At which biaxial strain in the (001) plane does the Debye temperature of GaBP2 (P-4m2) come to 613 K, within 1 K? We answer this with calculations using PBEsol in Quantum ESPRESSO 7.5. The setup permits runs at 0, +1, +2 and +3 %. No intermediate or further settings enter the calculation.

Starting at 0 %, we find 618 K. The first run uses the outermost setting and returns a value that is too high, so every remaining candidate lies on one side of it. The next run uses +1 % and gives 613 K. This lies within the tolerance, and the search ends after two runs.